**Crystals that contain aluminium: a search on band gap**

Which of 12 crystals that contain aluminium gives a band gap of 1.306 eV? We accept results within 0.100 eV. Calculations use PBEsol in VASP 6.6.1, one candidate at a time. We already have formation energies for all candidates from earlier calculations. They are listed below.

```
candidate	formation energy (eV/atom)
AlBiH6 (Fm-3m)	0.29
TaAlPb2O6 (Fm-3m)	-2.32
Al3NiCuRh (P4mm)	-0.66
KAl2TlF8 (Cmmm)	-3.18
Al2Cu2Te3S (C2)	-0.40
AlGa4N5 (R3m)	-0.79
PrAl2Au2 (P4/nmm)	-0.70
YAlB2N4 (P3m1)	-0.73
AlGaIn2As4 (R3m)	-0.26
Zn4AlInO7 (P6_3/mmc)	-1.83
AlCoAg (half-Heusler)	0.51
YAlCO (P6_3mc)	-1.71
```

Among crystals that contain aluminium, a higher formation energy mostly goes with a smaller band gap. This comes from earlier results. It helps us pick the next candidate.

First up is PrAl2Au2, with a band gap of 0.000 eV.

Since the value is too low, we look for a lower formation energy. YAlCO has -1.71 eV/atom. It gives 1.341 eV.

This is the crystal the search was after. It took two runs to find it.